Which of 13 crystals that contain hydrogen has a band gap of 2.63 eV, within 0.20 eV? To answer this, the band gap is calculated for one candidate at a time with HSE06@PBE in GPAW 26.7.0. The geometries come from an earlier relaxation with PBEsol.

The mean atomic mass is already known for every candidate and is listed below.

```
candidate     structure  mean atomic mass (u)
Cs3RbH4           Pm-3m                 61.03
NaHS             P2_1/m                 18.69
Li2HClO            Pnma                 13.27
Na2PtH6           Fm-3m                 27.46
InHO2              Pa-3                 36.96
Mg4H7F             Amm2                 10.27
MgH2               Pnma                  8.77
NaLi2AgH8N4          C2                 13.05
Na2TeH2O             Pm                 31.93
Ba2AlGaSi2H2         Cm                 53.69
LiH2BrO            Cmcm                 20.97
BaGaBH2O3        P6_3/m                 33.48
Sr5As3H        P6_3/mcm                 73.76
```

Earlier results for crystals that contain hydrogen show that those with a higher mean atomic mass mostly have a smaller band gap, and this guides the choice.

The search starts with Sr5As3H, whose band gap is found to be 1.33 eV.

Since the result falls short of the target, the next candidate is Cs3RbH4, with a lower mean atomic mass of 61.03 u. Its result is 2.64 eV.

That crystal meets the target of 2.63 eV, and the search stops here.